# Selection by transverse speed of sound among crystals of space group Cm

Among 11 crystals of space group Cm, a crystal with a transverse speed of sound of 3.40 km/s is sought, within a tolerance of 0.10 km/s. Each candidate is calculated in turn, with PET-MAD-S 1.6 in UPET 0.3.1.

The volume per atom of each candidate is known from earlier calculations and is listed below.

| candidate | volume per atom (Å³) |
|---|---|
| Y3Sc3AlN7 | 12.48 |
| Al5In2SbAsP5 | 23.38 |
| Ga5In2As7 | 24.34 |
| Na2HgSiTeSe3 | 27.98 |
| Cd10TeSe8S | 29.05 |
| ScAlIn2N4 | 13.89 |
| ScAl4GaN6 | 11.19 |
| Sc3AlGa3N7 | 10.13 |
| Al2InBi2As | 30.60 |
| Ge3C | 16.92 |
| ZnAl3Ga4 | 18.92 |

Among crystals of space group Cm, a larger volume per atom has in earlier results mostly gone with a lower transverse speed of sound, and the selection is made accordingly. For Sc3AlGa3N7, the first candidate, the calculation gave 4.93 km/s. As the value is too high, the search moved to a larger volume per atom, choosing ZnAl3Ga4 (18.92 Å³). The calculation gave 2.80 km/s. The straight line through the two latest results met the target at a volume per atom of about 16.44 Å³, and Ge3C, at 16.92 Å³, was the nearest candidate left. It gave 3.39 km/s. The result matches the target of 3.40 km/s, so this is the crystal that was looked for. The search took three runs.